This entry searches for the strain along [001] under uniaxial stress at which the density of Ba2AgSbO6 (I4/m) is 6.794 g/cm³, allowing 0.007 g/cm³. r2SCAN calculations in the unnamed code supply the values. The setup allows runs at -2.4, -1.2, 0, +1.2 and +2.4 %, with no settings in between or beyond these.

I start at 0 %, which gives 6.828 g/cm³. The value so far is too high. Since stretching a crystal usually lowers its density, the next run moves to +2.4 %, which gives 6.754 g/cm³. A straight line through the last two runs reaches the target at about +1.1 %. The nearest available setting is +1.2 %, which gives 6.791 g/cm³. With this result inside the tolerance, the search is complete after three runs.